The task is to find the pressure at which the minimum direct gap of Mg2Cd4Se3S3 (P3m1) reaches 1.67 eV, within 0.01 eV. This is answered by calculations with r2SCAN in GPAW. The settings for which runs can be made are limited to 0, 2, 4, 6 and 8 GPa. Values between or beyond these cannot be calculated.

A first run is made at 0 GPa. It gives 1.49 eV. The first run, at the extreme setting, gave a value that was too low, which leaves only one direction open. The run at 4 GPa comes next and yields 1.62 eV. A straight line through the last two runs reaches the target at about 5.5 GPa. The nearest available setting is 6 GPa, which gives 1.67 eV. This is within the tolerance, and the search ends here.